# The effective electron mass of crystals of space group P-43m: a targeted search

The aim is to find, among 9 crystals of space group P-43m, a crystal whose effective electron mass is 0.21 mₑ to within 0.03 mₑ. Candidates were calculated one after another using PBE in GPAW 26.7.0. The table below gives, for each candidate, the minimum direct gap obtained in earlier calculations.

| candidate | minimum direct gap (eV) |
|---|---|
| Na3CaYSe4 | 2.69 |
| Al4SbAs3 | 0.75 |
| InB3N4 | 3.42 |
| Rb4SeS4 | 1.47 |
| Li4InAg3S4 | 1.10 |
| GeC7 | 2.45 |
| HfSn3C4 | 2.14 |
| Al4As3P | 1.39 |
| Li4Zn4AsP3 | 1.06 |

Among crystals of space group P-43m, a larger minimum direct gap has in earlier results mostly gone together with a larger effective electron mass, and the search makes use of this.

The first candidate is Rb4SeS4, whose effective electron mass comes out as 1.89 mₑ. To lower the result, a candidate with a smaller minimum direct gap is needed. Li4Zn4AsP3, at 1.06 eV, gives 0.25 mₑ. The value lies above the target. Al4SbAs3, whose minimum direct gap is smaller at 0.75 eV, is therefore calculated next and gives 0.13 mₑ. With three runs completed, the search is closed without a result. The wanted crystal is expected to have a minimum direct gap somewhere between 0.75 eV and 1.06 eV, according to the results and the rule followed throughout, and no untried candidate meets this condition. The closest value was 0.25 mₑ, found for Li4Zn4AsP3.